Which of 16 crystals of space group C2/m has a Young's modulus of 53 GPa, within 9 GPa? We calculate the Young's modulus of one candidate at a time with SevenNet-0 in SevenNet.

Earlier work has calculated the volume per atom for all candidates. The table lists them.

```
candidate   volume per atom (Å³)
LaZrFe4Si4                14.872
ScInN2                    12.262
YSc2Al2N5                 11.177
Mg2V2O7                   12.614
YAl2InN4                  11.275
HfTa2W4N7                 10.655
Al5Cu3Ag2                 15.608
NbRe2Mo                   16.035
HfTi2WO8                  11.687
NaSc2AuO4                 14.355
CoNiCu4Sn2                13.814
Hf2Ta3C5                  11.673
Cu5Ir                     12.379
Sc6GaN7                   11.215
Sc8P3I3                   24.179
FeCo4                     11.060
```

For crystals of space group C2/m, earlier results link the two properties in opposite directions: where the volume per atom is larger, the Young's modulus is mostly lower. That pattern steers the search.

For FeCo4, the first candidate, the calculation returns 164 GPa. That is too high, so we pick a crystal with a larger volume per atom: Al5Cu3Ag2, with 15.608 Å³. It gives 51 GPa. This crystal fits the target, and the search finishes after two runs.